At which share of In replaced by Al does the band gap of GaIn4As5 (Cm) come to 1.72 eV, within 0.09 eV? This was determined from HSE06 calculations performed in VASP 6.6.1. The geometries were taken from earlier relaxations performed with r2SCAN. Runs are available at 0, 37.5, 62.5, 75 and 100 % and at no other settings.

The first run was performed at 100 % and gave 2.04 eV. An extreme setting was used for the first run, and its value exceeded the target. The remaining candidates therefore all lay to one side of it. Moving to 62.5 % gave 1.47 eV. The last two results, joined by a straight line, point to about 79 %. A calculation at the nearest available setting, 75 %, gave 1.70 eV. The result is within the tolerance, and no further runs were needed. In total the search took three runs.